The aim is to identify which of 16 crystals of space group Fm-3m has an elastic constant C11 of 112.12 GPa within 10.00 GPa. Candidates are calculated one after another with PET-MAD-S 1.6 in UPET 0.3.1.

For each candidate, the volume per atom obtained in earlier calculations is shown below.

| candidate | volume per atom (Å³) |
|---|---|
| Ba2MgWS6 | 23.1 |
| K2SnI6 | 42.6 |
| LaSc3 | 27.4 |
| AlRe3 | 14.4 |
| AlRh7 | 13.6 |
| Nb3Mo | 17.5 |
| K2WCl6 | 25.6 |
| InAg3 | 18.5 |
| Cs2SnI6 | 44.9 |
| Sr2CaMoO6 | 14.0 |
| Y6ZnGaC2 | 23.0 |
| Cs2CaZnBr6 | 33.1 |
| Li3Ge | 14.8 |
| Au7Sn | 18.4 |
| CaSiF6 | 15.3 |
| BaSrIn6 | 29.6 |

Candidates are selected using a trend found in earlier results for crystals of space group Fm-3m: those with a larger volume per atom mostly have a lower elastic constant C11.

As the first candidate, K2SnI6 is calculated, and its elastic constant C11 comes out as 15.09 GPa.

The last result falls short of the target. A candidate with a smaller volume per atom is therefore calculated: Cs2CaZnBr6 (33.1 Å³), which yields 42.06 GPa.

A smaller volume per atom is sought in the next candidate because the last result lies below the target. This leads to LaSc3, with 27.4 Å³, which gives 44.24 GPa.

This result is below the target, so a crystal with a smaller volume per atom is taken next: Y6ZnGaC2, whose volume per atom is 23.0 Å³. It gives 175.18 GPa.

From the last two results, a linear estimate points to a volume per atom of roughly 25.1 Å³. Among those left, K2WCl6 is closest with 25.6 Å³. It returns 12.01 GPa.

A linear estimate from the last two results places the target near a volume per atom of 24.0 Å³. The closest remaining candidate is Ba2MgWS6, at 23.1 Å³, which yields 116.89 GPa.

The search ends here, since this crystal reaches the target of 112.12 GPa within the tolerance after six runs.